Suppose we need a crystal with an electron affinity of 4.90 eV, within 0.10 eV, from a set of 13 films that contain titanium. Calculations with PBE in VASP are done for one candidate after another.

We begin from the band gap of each candidate, known from earlier calculations and shown in the table below.

```json
[
  {"candidate": "TiTaO4(010)", "crystal structure": "Cmmm", "film": "3.4 Å", "band gap (eV)": 0.29},
  {"candidate": "TiSnS4(110)", "crystal structure": "Imma", "film": "10.2 Å", "band gap (eV)": 0.86},
  {"candidate": "TiZnO3(0001)", "crystal structure": "R-3", "film": "4.7 Å", "band gap (eV)": 2.83},
  {"candidate": "TiSnO4(010)", "crystal structure": "Cmmm", "film": "10.1 Å", "band gap (eV)": 1.49},
  {"candidate": "TiCu4S4(001)", "crystal structure": "I-42m", "film": "21.4 Å", "band gap (eV)": 0.98},
  {"candidate": "Zr2Ti2SO7(100)", "crystal structure": "–", "film": "8 Å, S at the surface", "band gap (eV)": 2.72},
  {"candidate": "ZrTiN2O(010)", "crystal structure": "Cc", "film": "10.8 Å", "band gap (eV)": 1.56},
  {"candidate": "TiGeO4(010)", "crystal structure": "Cmmm", "film": "13.0 Å", "band gap (eV)": 1.36},
  {"candidate": "MgTi2O5(001)", "crystal structure": "Cmcm", "film": "5.1 Å", "band gap (eV)": 2.72},
  {"candidate": "TiWO4(001)", "crystal structure": "P2_1/c", "film": "9.9 Å", "band gap (eV)": 0.20},
  {"candidate": "TiSiO4(100)", "crystal structure": "Cmmm", "film": "6.3 Å", "band gap (eV)": 3.08},
  {"candidate": "TiS2(110)", "crystal structure": "Pca2_1", "film": "12.7 Å", "band gap (eV)": 0.57},
  {"candidate": "Mg2Ti3O8(100)", "crystal structure": "C2/m", "film": "4.9 Å", "band gap (eV)": 2.79}
]
```

Earlier results help here. Among films that contain titanium, those whose band gap is larger mostly have an electron affinity that is smaller, and this guides the choice.

We begin with TiTaO4(010), which gives 5.27 eV.

The value lies above the target, so the next candidate should have a larger band gap. We choose TiS2(110) (0.57 eV) and obtain 4.92 eV.

It matches the target of 4.90 eV, and the search stops with this crystal.